At which share of S replaced by Te does PbS (rock salt) attain a density of 7.15 g/cm³ within 0.03 g/cm³? I address this question with rev-vdW-DF2 in CP2K. Only the settings 0, 25, 50, 75 and 100 % could be computed, so the answer has to be chosen from among them.

The initial run at 25 % gives a value of 7.27 g/cm³. Since the result is too high and one run does not indicate the direction, I add a run at 75 %, which gives 7.56 g/cm³. Drawing a straight line through the two most recent results, I place the target at about 4 %. The calculation at 0 %, the closest setting available, yields 7.16 g/cm³. This is close enough to 7.15 g/cm³ to meet the tolerance, and I stopped there.